The aim is to find the biaxial strain in the (001) plane that brings the mean nearest-neighbour distance of Ni3PtSiGe3 (Pm) to 2.3302 Å, within 0.0009 Å. This is done by a sequence of calculations with PBEsol in Quantum ESPRESSO. The settings open to calculation are restricted to -3, -2, -1 and 0 %.

The first run, at -1 %, gives 2.3362 Å. Because the current result is too high and stretching a crystal usually moves its atoms apart, the search proceeds to -3 %. The value found there is 2.3250 Å. A straight line drawn through the last two points meets the target at about -2.1 %. The next run is carried out at the nearest available setting, -2 %, with the result 2.3304 Å. This is within the tolerance, and the search ends.